### Finding the biaxial strain in the (001) plane at which Na3SbSe4 (I-43m) reaches a target volume per atom

The aim was to find the biaxial strain in the (001) plane that brings the volume per atom of Na3SbSe4 (I-43m) to 26.291 Å³, within a tolerance of 0.060 Å³, on the basis of SevenNet-0 calculations carried out in SevenNet 0.13.0. Runs can be carried out only at -2.4, -1.2, 0, +1.2 and +2.4 %, with no intermediate settings.

At 0 %, the initial run returns 26.801 Å³. With the current value too high, the choice of the next setting follows from the fact that stretching a crystal usually gives it more volume. Accordingly, −1.2 % is calculated next and yields 26.463 Å³. Moving in the same direction to −2.4 %, since the last step had not gone far enough, we find 26.153 Å³. Between the neighbouring settings −2.4 % and −1.2 %, the result passes through the target of 26.291 Å³, yet neither of them lies within the tolerance. The setting −2.4 % comes closest, giving 26.153 Å³, and a straight line between the two results reaches the target at about −1.9 %.